At which thickness of a film with (11-20) faces does the ionisation energy of Al2PN (P3m1) reach 5.47 eV, within 0.02 eV? Calculations with r2SCAN in the unnamed code answer this. Each candidate setting must come from this list: 5.2, 7, 8.7 and 10.5 Å.

The search opens at 10.5 Å with a result of 5.17 eV. The search starts at an extreme setting, and the value there is too low. That leaves only one direction to go. Setting 8.7 Å comes next and yields 5.22 eV. The last step went the right way but not far enough, so we move on to 7 Å. It gives 5.48 eV. This one is within the tolerance, and the search finishes.